**NaLiIn4Ag2S8 (C2): setting the minimum direct gap through the choice of biaxial strain in the (001) plane**

The question is at which biaxial strain in the (001) plane the minimum direct gap of NaLiIn4Ag2S8 (C2) reaches 0.97 eV, within 0.02 eV. I approached it with PBEsol calculations in VASP. No settings other than 0, +1.5, +3 and +4.5 % can be used for the runs.

At 0 %, the calculation gives 1.11 eV.

With the first run at the end of the available range giving a value that is too high, all remaining settings lie on one side of it. Of these, +1.5 % is tried next and gives 1.09 eV.

Since the previous step helped but did not suffice, +3 % was tried next and gave 1.01 eV.

Still short of the target, though moving the right way. A run further along, at +4.5 %, gave 0.90 eV.

Neither +3 % nor +4.5 % gives a result within the tolerance, although the target of 0.97 eV lies between their results and the two are neighbouring settings. The search therefore ends with no match. The better of the two is +3 %, at 1.01 eV, and a straight line between the results would meet the target near +3.5 %.